Substitution energy of gallium-doped crystals that contain silicon: search for a target value

The aim was to find which of 13 gallium-doped crystals that contain silicon had a substitution energy of 0.51 eV, within 0.07 eV. The substitution energy was calculated for one candidate at a time with PBE in VASP 6.6.1. The table below lists the change in volume per atom of each candidate, taken from earlier calculations.

```
candidate   crystal structure                      defect  change in volume (%)
VSiC2                    P3m1  Ga-doped, cell of 36 atoms                 1.077
Be2SiGeAs4                I-4  Ga-doped, cell of 40 atoms                 0.363
ZrSiC2                   P3m1  Ga-doped, cell of 32 atoms                 1.452
Si2GeSn                  P3m1  Ga-doped, cell of 36 atoms                 0.057
Si14GeSn                P-42m  Ga-doped, cell of 32 atoms                 0.526
Si3Ge                     R3m  Ga-doped, cell of 28 atoms                 0.130
Si                    diamond  Ga-doped, cell of 32 atoms                 0.465
Co3RhSi4                   R3  Ga-doped, cell of 32 atoms                 0.846
ZrHfCu2Si4               P4mm  Ga-doped, cell of 32 atoms                 0.578
SiGe2SnO8                Cmm2  Ga-doped, cell of 24 atoms                 1.395
Cu2HgSiSe4                I-4  Ga-doped, cell of 32 atoms                 0.569
CoSi                    P2_13  Ga-doped, cell of 32 atoms                 0.952
Si3Ge2SnN8                 C2  Ga-doped, cell of 28 atoms                 2.301
```

The choice was guided by earlier results for gallium-doped crystals that contain silicon, in which a larger change in volume per atom mostly went with a higher substitution energy.

The calculation for Ga-doped SiGe2SnO8, taken first, gave 0.84 eV. Too high, so the search moved to a smaller change in volume per atom, choosing Ga-doped VSiC2 at 1.077 %. It gave 1.13 eV. Against the rule of thumb, Ga-doped VSiC2 took the result further from the target. The change in volume per atom was clearly not the only factor, and the search continued. Being too high, the result pointed to a smaller change in volume per atom. Ga-doped ZrHfCu2Si4 (0.578 %) was calculated next and gave 0.60 eV. Drawing a straight line through the last two results gave a change in volume per atom of about 0.493 %. Ga-doped Si, at 0.465 %, was closest among those left and gave 0.58 eV. This one fell within the tolerance and was taken as the result of the search for 0.51 eV.